Si3Ge (P-4m2): finding the biaxial strain in the (100) plane that gives the wanted strain normal to the plane

The question here is which biaxial strain in the (100) plane gives Si3Ge (P-4m2) a strain normal to the plane of 1.699 %, within 0.200 %. I calculated it with Tersoff in LAMMPS 22 Jul 2025. I have -3, -1.5, +1.5 and +3 % to choose from when setting up runs, and nothing in between.

Starting at -1.5 %, I get 0.892 %.

The result so far is too low. Since a crystal that is stretched in a plane usually gets thinner across it, I moved to -3 %, which gives 1.818 %.

With 1.818 % at -3 %, the target of 1.699 % is met. I needed two runs.